**Crystals of space group R3m that contain selenium: selection by formation energy**

Among 8 crystals of space group R3m that contain selenium, one is sought whose formation energy lies within 0.010 eV/atom of -0.391 eV/atom. The formation energy is obtained candidate by candidate from optB88-vdW calculations in VASP 6.6.1. Values of the mean nearest-neighbour distance from earlier calculations are given for each candidate in the table below.

| candidate | mean nearest-neighbour distance (Å) |
|---|---|
| ScZnAsSe | 2.513 |
| AlCuSe2 | 2.390 |
| ZnTlAsSe | 2.549 |
| Al2TeSe | 2.571 |
| In2TeSe | 2.781 |
| ZnInAsSe | 2.525 |
| Ga2TeSe | 2.533 |
| ZnBiAsSe | 2.575 |

Earlier results for crystals of space group R3m that contain selenium show that those with a larger mean nearest-neighbour distance mostly have a higher formation energy. This guides the choice of candidate.

The first candidate is ScZnAsSe, with a formation energy of -0.810 eV/atom. With the result below the target, In2TeSe follows, having a mean nearest-neighbour distance of 2.781 Å, which is larger. Its result is -0.393 eV/atom. This crystal meets the target within the tolerance and is the one sought, found after two runs.